The question here is which of 12 crystals of space group R3m has a Fermi velocity of 5.534 ×10⁵ m/s, within 0.090 ×10⁵ m/s. The Fermi velocity was calculated with WC in SIESTA 5.4.2, for one candidate at a time. All structures were taken from an earlier relaxation with r2SCAN.

The following table gives the known mean atomic mass of each candidate.

| candidate | mean atomic mass (u) |
|---|---|
| LaLuBiSb | 161.16 |
| Ta2AlC | 100.22 |
| NbSiC2 | 36.25 |
| TaVSiC | 68.00 |
| Ti2AlC | 33.68 |
| LaLuBiAs | 149.45 |
| ZrTaSiC | 78.07 |
| GePb2C | 124.76 |
| LaLuBiP | 138.46 |
| HfWSiC | 100.61 |
| HfMoCN | 75.11 |
| ZrMoCN | 53.30 |

For crystals of space group R3m, earlier results indicate that the Fermi velocity is mostly higher where the mean atomic mass is higher. The choice of candidates follows this trend.

The search begins with HfWSiC. Its Fermi velocity is 3.569 ×10⁵ m/s. The result falls short of the target, which points to a crystal with a higher mean atomic mass. For LaLuBiSb, with 161.16 u, the value is 6.155 ×10⁵ m/s. The linear estimate based on the last two results is a mean atomic mass of about 146.62 u. We therefore calculated LaLuBiAs, whose mean atomic mass of 149.45 u is the closest among those left, and obtained 5.816 ×10⁵ m/s. A linear estimate from the last two results places the target near a mean atomic mass of 139.71 u. The closest remaining candidate is LaLuBiP, at 138.46 u, which gives 5.562 ×10⁵ m/s. With this result, the crystal is identified after four runs.